The aim was to find the biaxial strain in the (001) plane at which the volume per atom of HfTi2N2O (I4mm) reached 10.4 Å³ within 0.1 Å³. This was determined from PET-OMat-S calculations in UPET 0.3.1. The grid of settings comprised -4.5, -3, -1.5 and 0 % only.

The first run, at 0 %, gave 10.6 Å³. The result was too high. It is known that stretching a crystal usually gives it more volume. The search therefore moved to -3 %, and this run gave 10.1 Å³. A linear estimate from the last two runs placed the target near -1.2 %, so the next run was made at -1.5 %, the closest available setting. It gave 10.3 Å³. This agreed with the target of 10.4 Å³ within the tolerance, and no more runs were needed after three runs.